To find the biaxial strain in the (0001) plane giving Sc2CS (P3m1) a volume per atom of 19.640 Å³ (tolerance 0.020 Å³), a series of PET-OMat-S calculations was carried out in UPET. Results can only be obtained for -2.25, -1.5, -0.75 and 0 %.

Starting at 0 %, the result is 20.127 Å³.

At this stage the result is too high. It is known that stretching a crystal usually gives it more volume, so the search moved to −1.5 %, which gave 19.814 Å³.

A straight line through the last two runs reaches the target at about −2.33 %. The nearest available setting is −2.25 %, which gives 19.644 Å³.

That is close enough to the target of 19.640 Å³, and the search stops after three runs.